To establish the pressure that gives V2SeO2 (I4_1md) a lattice parameter c of 8.71 Å, within 0.01 Å, a series of PBEsol calculations is run in VASP. Calculations are available only at 0, 1.5, 3 and 4.5 GPa.

Initially, a run is made at 0 GPa. It returns 8.98 Å. The value obtained so far is too high. Since pressure usually shortens the lattice parameters, the next setting is 3 GPa, which gives 8.75 Å. The target has not yet been reached, although the last step went the right way. The next calculation is carried out beyond the previous setting, at 4.5 GPa, giving 8.71 Å. The value is thus close enough to the target of 8.71 Å, and the search concludes.